Calculations with SIESTA at the PBE+D3 level are applied to 12 crystals that contain oxygen, one at a time, to find a crystal whose density is 3.629 g/cm³ within 0.100 g/cm³.

The mean atomic mass of every candidate is already known and is listed in the following table.

```
candidate,structure,mean atomic mass (u)
Li4Cd2SiGeO8,C2,30.08
CaCu2O2,I4_1/amd,39.83
LaAlO3,Imma,42.78
MgZnO2,R3m,30.42
Cd2SiO4,Pbam,45.27
MgZnSiGeO6,R3,28.64
CaSb2O6,P-31m,42.18
SnO2,P4_2/mnm,50.24
MgZnO2,Pm,30.42
ZnCdP2O6,R3,33.57
Si2GeSnO8,Pmmm,31.29
Mg2SiO4,Pbam,20.10
```

Among crystals that contain oxygen, earlier results indicate that a higher mean atomic mass mostly goes together with a higher density, which served as a guide in selecting the next candidate.

Calculated first, MgZnSiGeO6 has a density of 4.930 g/cm³. As the result exceeds the target, the search turns to a crystal with a lower mean atomic mass, namely Mg2SiO4 (20.10 u), and obtains 3.697 g/cm³. The crystal thus satisfies the requirement, and the search concluded after two runs.